### Target mean nearest-neighbour distance of Ti2InN (P6_3/mmc): scan over strain along [11-20] under uniaxial stress

Calculations with SevenNet-0 in SevenNet were run for Ti2InN (P6_3/mmc) to find the strain along [11-20] under uniaxial stress giving a mean nearest-neighbour distance of 2.324 Å, within 0.001 Å. Only the settings -2.25, -1.5, -0.75 and 0 % were accessible to the calculations.

The search began with a run at 0 % and a result of 2.327 Å. The result was too high, and it is known that stretching a crystal usually moves its atoms apart. The search therefore moved to -1.5 %, which gave 2.321 Å.

A linear estimate from the last two runs put the target at about -0.75 %, so we ran at -0.75 %, the closest setting available. It gave 2.324 Å. That result was close enough to 2.324 Å, so the search stopped after three runs.

The following table records every run, in the sequence in which it was done.

```
strain (%)  mean nearest-neighbour distance (Å)
0                                         2.327
-1.5                                      2.321
-0.75                                     2.324
```